# Searching crystals that contain calcium for a given maximum zone-centre phonon frequency without LO shift

This page records a search among 13 crystals that contain calcium for a maximum zone-centre phonon frequency without LO shift of 747.0 cm⁻¹ (tolerance 20.0 cm⁻¹). Each candidate was calculated individually with PET-OMat-S as implemented in UPET 0.3.1. Earlier calculations provide the volume per atom for every candidate, as given in the following table.

\begin{tabular}{lrr}
\hline
candidate & structure & volume per atom (Å³) \\
\hline
CaGaGeH & P3m1 & 17.835 \\
CaSc2GeO6 & Fm-3m & 13.641 \\
Ca3SeS2 & P-6m2 & 24.559 \\
SrCaHfRuO6 & F-43m & 13.002 \\
Ca2TaFeO6 & P4/mmm & 12.554 \\
Ca2Ag2TeC & P-6m2 & 22.963 \\
CaAl2InAs & P3m1 & 24.491 \\
Ca2HfPbO6 & I4/m & 13.806 \\
CaSm & P4/mmm & 36.665 \\
BaCaLi2Bi2 & P-3m1 & 29.872 \\
Ca2TaFeO6 & I4/m & 11.722 \\
CaGaNi2Si & I4mm & 16.200 \\
CaHfPN & R3m & 16.660 \\
\hline
\end{tabular}

In earlier results for crystals that contain calcium, crystals with a larger volume per atom have mostly shown a lower maximum zone-centre phonon frequency without LO shift. This observation is used to choose among the candidates. The search begins with Ca3SeS2, which gives 308.2 cm⁻¹. The value lies below the target. Ca2HfPbO6, whose volume per atom is smaller at 13.806 Å³, is therefore calculated next and gives 746.5 cm⁻¹. This is the crystal that was looked for, and the search concludes after two runs.